Task: find the share of Sn replaced by Hf at which the volume per atom of SiSn3O8 (R-3) reaches 10.259 Å³, within 0.004 Å³. We answer this with PBEsol calculations in SIESTA. Pick the setting from this list: 0, 33.3, 66.7 and 100 %. Other values cannot be run.

We start at 66.7 %. The result is 10.300 Å³.

Too high. With only one run, the direction is unknown. So we try 100 % next and get 10.258 Å³.

This lies within the tolerance. The search took two runs.